At which biaxial strain in the (001) plane does the in-plane stress of BaSrZr2O6 (Pmm2) come to 2.199 GPa, within 0.400 GPa? This is answered with calculations in the unnamed plane-wave code, using PBE. The only settings that can be computed are -1.5, -0.75, +0.75 and +1.5 %.

The first run is at -0.75 %. It gives -2.288 GPa.
At this point the value is too low. The relevant fact is that more stretching needs more tensile stress. This points to +0.75 % as the next setting. The run gives 2.279 GPa.
The result falls inside the tolerance. The search is complete.
If we interpolate between the runs, exactly 2.199 GPa corresponds to about +0.724 %.